For CaH2O2 (single layer), the task is to tune the biaxial strain in its plane until the minimum optical phonon frequency is 241.93 cm⁻¹, within 1.00 cm⁻¹. Each setting is calculated with PBE in VASP 6.6.1. The calculations can be done at -3, -1.5, 0, +1.5 and +3 % and at no other settings.

The first run, at +3 %, gives 219.19 cm⁻¹. The first run already used the setting at the end of the range, and its value came out too low. Only settings on one side remain, so the next run used +1.5 %, which gave 226.41 cm⁻¹. Drawing a straight line through the last two results puts the target at roughly -1.7 %. The next run was therefore at -1.5 %, the nearest available setting, and gives 237.22 cm⁻¹. A linear estimate from the two most recent runs gives about -2.8 %. The nearest available setting is -3 %, which yields 241.82 cm⁻¹. This result is inside the tolerance, so the search is complete.